**Biaxial strain in the (100) plane as a handle on the mean nearest-neighbour distance of ZrHfN (Cmmm)**

Using PBEsol in VASP 6.6.1, we vary the biaxial strain in the (100) plane for ZrHfN (Cmmm) until its mean nearest-neighbour distance comes to 2.216 Å, within 0.001 Å. Runs are possible only at the following settings: -2.4, -1.6, -0.8 and 0 %.

Our first run is at 0 %. It yields 2.225 Å. Our value is too high. It is known that stretching a crystal usually moves its atoms apart. Following that, we try -0.8 % and obtain 2.222 Å.

A straight line through the two latest results hits the target at about -2.40 %. The closest setting is -2.4 %, with a result of 2.203 Å. From the last two runs, a linear estimate places the target at about -1.31 %. At -1.6 %, the nearest available setting, we obtain 2.216 Å. This result is close enough to 2.216 Å, so we stop here.